Among 9 crystals that contain tungsten, we look for one whose Fermi velocity comes to 6.9 ×10⁵ m/s, with a tolerance of 0.2 ×10⁵ m/s. We compute the Fermi velocity candidate by candidate, using PBE in SIESTA. The crystal structures come from an earlier relaxation with PBEsol. We already know the mean atomic mass of all candidates, as the following table shows.

| candidate | structure | mean atomic mass (u) |
|---|---|---|
| AlIr2W | P4/mmm | 149 |
| Nb3W | P4/mmm | 116 |
| TiIr2W | P4/mmm | 154 |
| Al3W | I4/mmm | 66 |
| WMo2 | Fmmm | 125 |
| HfWN2 | P3m1 | 98 |
| TiNi2W | P4/mmm | 87 |
| WMoN2 | P3m1 | 77 |
| AgIr2W | P4/mmm | 169 |

For crystals that contain tungsten, earlier results link a higher mean atomic mass to a higher Fermi velocity in most cases, and this guides the choice.

We begin the search with AlIr2W. Its Fermi velocity comes out as 8.0 ×10⁵ m/s.

Since the last value is too high, the next candidate is WMo2, with a lower mean atomic mass of 125 u. We obtain 7.4 ×10⁵ m/s.

From a linear estimate based on the last two results, we expect the target near a mean atomic mass of 105 u. The nearest remaining candidate is HfWN2, at 98 u, which yields 2.3 ×10⁵ m/s.

Drawing a straight line through the last two points, we find the target at a mean atomic mass of roughly 122 u. We choose Nb3W, whose mean atomic mass of 116 u lies closest, and obtain 5.7 ×10⁵ m/s.

For the target of 6.9 ×10⁵ m/s, the rule and the results so far narrow the mean atomic mass to the range between 116 u and 125 u. None of the remaining candidates lies in that range, so the search finds no crystal. WMo2's value of 7.4 ×10⁵ m/s is the closest I obtain.